A search over the share of S replaced by Se for a target mean nearest-neighbour distance of W3MoTe2S6 (Pm)

For W3MoTe2S6 (Pm), I determine with r2SCAN+D3(BJ) calculations in VASP 6.6.1 the share of S replaced by Se at which the mean nearest-neighbour distance comes to 2.53 Å within 0.01 Å. The settings available to me were 0, 16.7, 50, 83.3 and 100 %, and I have no results in between.

My first run, at 50 %, gives 2.49 Å. Since the result is too low and one run does not indicate the direction, I add a run at 83.3 %, which gives 2.53 Å. This matches the target of 2.53 Å within the tolerance, so I stopped the search after two runs.